The aim here is to find which of 13 crystals that contain niobium has a density of states near the Fermi level of 0.790 states/eV per atom within 0.050 states/eV per atom, calculating the density of states near the Fermi level with PBEsol in VASP 6.6.1 for one candidate at a time. The table below lists the volume per atom of each candidate, as known from earlier calculations.

| candidate | structure | volume per atom (Å³) |
|---|---|---|
| Nb8Cr | I4/mmm | 16.8 |
| Ti3NbSi2Ge2 | Pmm2 | 15.4 |
| SrCaHfNbO6 | F-43m | 13.2 |
| NbCrGe | P-62m | 14.3 |
| NbSnPb2O6 | I4/m | 13.7 |
| NbMo3 | Pm-3n | 16.2 |
| NbW3 | Cu3Au type | 16.5 |
| Nb2AlN | P6_3/mmc | 13.7 |
| Nb6AlGa | Pm-3 | 16.8 |
| NbHg6 | Fm-3m | 22.5 |
| NbW3C2N2 | Pmm2 | 10.3 |
| Nb2V2CN3 | Cmmm | 9.7 |
| TiNbCu3 | I4mm | 13.7 |

The choice of candidates was guided by a trend seen earlier for crystals that contain niobium: where the volume per atom is larger, the density of states near the Fermi level is mostly higher as well. The first candidate is NbW3, whose density of states near the Fermi level comes out as 1.419 states/eV per atom. Being too high, the result leads to NbW3C2N2, a candidate with a smaller volume per atom of 10.3 Å³. Its calculation gives 0.210 states/eV per atom. A straight line through the last two results puts the target at a volume per atom of about 13.3 Å³. Of the candidates left, SrCaHfNbO6 comes nearest, at 13.2 Å³, and it gives 0.212 states/eV per atom. Since the result lies below the target, the next candidate has a larger volume per atom. It is NbMo3, at 16.2 Å³, and it gives 0.770 states/eV per atom. This is the crystal the search was looking for, so no further candidates were examined.